Here 10 crystals that contain iodine are screened for a volume per atom of 27.407 Å³, with a tolerance of 1.000 Å³, by calculating one candidate after the other with PBE in VASP. Each candidate comes with a known mean atomic mass, listed here.

```
candidate    structure  mean atomic mass (u)
KNaLi2I2Cl2        R3m                 50.08
Li2ICl          P4/mmm                 44.06
NaI          rock salt                 74.95
LaPd3I2N2           Cc                 92.50
LiPb2IO6         Fm-3m                 64.42
Cs2InAgI6        Fm-3m                124.99
CsSnI3          P4/mbm                126.46
Na4PI2N           P3m1                 48.84
Cs2GaCuI6        Fm-3m                116.05
K4P3I3              Cm                 63.00
```

In earlier results for crystals that contain iodine, those with a higher mean atomic mass have mostly had a larger volume per atom as well, and this guides the choice here. The search begins with CsSnI3, for which the volume per atom is 48.981 Å³. As the result lies above the target, the search continues with K4P3I3, where the mean atomic mass is lower at 63.00 u, and obtains 48.466 Å³. Being too high, this calls for a candidate with a mean atomic mass that is lower. Li2ICl, at 44.06 u, gives 22.688 Å³. From a straight line through the last two points, the target should lie at a mean atomic mass of around 47.53 u. Na4PI2N, at 48.84 u, is the closest of those left and gives 26.924 Å³. Since this meets the target value 27.407 Å³, the search is finished.